For AlP (zinc blende), which biaxial strain in the (001) plane brings the volume per atom to 20.36 Å³, within 0.02 Å³? Each trial is a PBEsol calculation in VASP 6.6.1. The available settings are -1, -0.5, 0, +0.5 and +1 %. There are no runs at any other setting.

First run, at 0 %: 20.47 Å³. We know that stretching a crystal usually gives it more volume. With the current value too high, that points to −0.5 %, and the run there gives 20.37 Å³. That is close enough to 20.36 Å³, within the tolerance, so the search ends after two runs.